Here the question is which crystal among 9 crystals that contain lutetium reaches an elastic constant C11 of 165 GPa, within 7 GPa. We calculate the elastic constant C11 candidate by candidate with PBEsol in the unnamed plane-wave code. The table below lists the mean nearest-neighbour distance of every candidate, taken from earlier calculations.

```
candidate              mean nearest-neighbour distance (Å)
Lu4Zn2CuIr (R-3m)                                    2.898
LuAl2 (cubic Laves)                                  2.869
LuTaSi2O8 (I-4m2)                                    1.715
LuPd4P2 (P4_2/mnm)                                   2.452
LuMg3 (Cu3Au type)                                   3.228
LuPtBi (half-Heusler)                                2.849
Lu3AlO6 (R-3)                                        2.007
Lu2BiN (P4/nmm)                                      2.422
Lu6AlGaO12 (R-3)                                     2.031
```

Since earlier results for crystals that contain lutetium show that those with a larger mean nearest-neighbour distance mostly have a lower elastic constant C11, we let the mean nearest-neighbour distance guide our choice.

We begin the search with LuPd4P2, obtaining an elastic constant C11 of 187 GPa. Because the value is above the target, we look for a larger mean nearest-neighbour distance and take LuPtBi (2.849 Å). Its result is 161 GPa. The search among the crystals is complete, since this one meets the target of 165 GPa.